Worked example: finding the biaxial strain in the (010) plane at which Lu2TaNbO8 (P2) reaches a chosen band gap

Here is a search problem. For Lu2TaNbO8 (P2), at which biaxial strain in the (010) plane does the band gap come to 3.547 eV within 0.010 eV? The runs use PBE in VASP. Keep in mind that results can be obtained for -2.4, -1.2, 0, +1.2 and +2.4 % only, so those are the settings we can check.

Our first try is at +2.4 %, and it comes out at 3.483 eV.

We began at one end of the range and got a value below the target. The search can only continue in one direction now. Trying +1.2 % gives 3.540 eV. That is close enough. The setting +1.2 % gives 3.540 eV, and the target of 3.547 eV is met after two runs.